At which strain along [010] under uniaxial stress does the uniaxial stress of Hf4Ti3N7 (C2/m) reach -4.7 GPa, within 0.8 GPa? Calculations with PBEsol in VASP answer this. The available settings are limited to -2, -1, +1 and +2 %.

The first run, at -2 %, gives -8.9 GPa. So far the value was too low. The next setting, -1 %, lies on the side indicated by the fact that more stretching needs more tensile stress. Its result was -4.3 GPa. This is within the tolerance. The search ends after two runs.